Finding the strain along [111] under uniaxial stress at which HgTe (zinc blende) has the desired volume per atom

This search concerns HgTe (zinc blende): which strain along [111] under uniaxial stress brings its volume per atom to 35.67 Å³, within 0.02 Å³? Each run is a calculation with r2SCAN in the unnamed plane-wave code. Runs may be made at -1, 0, +1 and +2 %. No other settings are possible.

The first run, at 0 %, gives 35.51 Å³.

As stretching a crystal usually gives it more volume, and the present result is too low, the setting +1 % lies on the appropriate side. Its run gives 35.66 Å³. The target is 35.67 Å³, and this result falls within the tolerance. The search ends after two runs.